**Search among films with (11-20) faces that contain nitrogen for a given electron affinity**

This section searches 12 films with (11-20) faces that contain nitrogen for one with an electron affinity of 2.5 eV to within 0.1 eV, calculating the electron affinity of each candidate in turn with r2SCAN in the unnamed code. Values of the band gap from earlier calculations are given for each candidate in the table below.

```
candidate,crystal structure,film,band gap (eV)
AlBN2(11-20),P3m1,7.1 Å,2.61
BN(11-20),wurtzite,7.7 Å,4.56
Zn7Al7P5S7N2(11-20),–,"13 Å, N at the surface",2.22
InBPN(11-20),P3m1,5.1 Å,0.67
Sc2AlInN4(11-20),R-3m,4.7 Å,0.69
ZrZnN2(11-20),P3m1,6.5 Å,2.51
MgGeN2(11-20),P3m1,9.6 Å,1.19
CdCN2(11-20),R-3m,15.9 Å,2.53
InBSbN(11-20),R3m,3.6 Å,1.68
Al3GaP2N2(11-20),P3m1,5.2 Å,1.67
AlGaPN(11-20),R3m,6.9 Å,0.99
Al4PN3(11-20),P3m1,8.2 Å,1.40
```

The selection uses a trend seen in earlier results for films with (11-20) faces that contain nitrogen: a larger band gap mostly comes with a smaller electron affinity.

AlGaPN(11-20) is taken first. Result: 4.0 eV. This is too high, so a crystal with a larger band gap is next: AlBN2(11-20), with a band gap of 2.61 eV. It gives 2.5 eV. This is within the tolerance of the target, so this crystal is the one sought.